To find which of 9 crystals that contain thorium has a Debye temperature of 274 K within 6 K, calculations with PET-MAD-S 1.6 in UPET 0.3.1 were carried out candidate by candidate.

The mean nearest-neighbour distance of each candidate, as known from earlier calculations, is listed in the following table.

| candidate | structure | mean nearest-neighbour distance (Å) |
|---|---|---|
| Th3LaZn2 | Fmm2 | 3.06 |
| Th2Zn | I4/mcm | 3.05 |
| ThAs | CsCl type | 3.15 |
| ThRu3B2 | P6/mmm | 2.36 |
| ThBi | CsCl type | 3.41 |
| ThSc3 | Cu3Au type | 3.35 |
| ThCu2Si2 | P4/nmm | 2.54 |
| ThBrN | P4/nmm | 2.67 |
| ThSn3 | Cu3Au type | 3.33 |

In the search, use was made of the tendency, seen in earlier results for crystals that contain thorium, of a larger mean nearest-neighbour distance to go mostly with a lower Debye temperature.

The search was begun with ThRu3B2, for which 442 K was obtained.

This result is too high, so a candidate with a larger mean nearest-neighbour distance was taken next: Th2Zn, with a mean nearest-neighbour distance of 3.05 Å. It gave 173 K.

A straight line through the last two results places the target at a mean nearest-neighbour distance of about 2.79 Å. Of the remaining candidates, ThBrN comes nearest (2.67 Å), and it gave 256 K.

By a linear estimate from the two latest results, the target corresponds to a mean nearest-neighbour distance of about 2.59 Å. The closest remaining candidate, ThCu2Si2 at 2.54 Å, yielded 296 K.

The search was concluded without a match. On the basis of the results obtained and the rule by which the search was guided, the sought crystal would be expected to have a mean nearest-neighbour distance between 2.54 Å and 2.67 Å, but none of the remaining untried candidates falls in that range. The closest value found was that of ThBrN, at 256 K.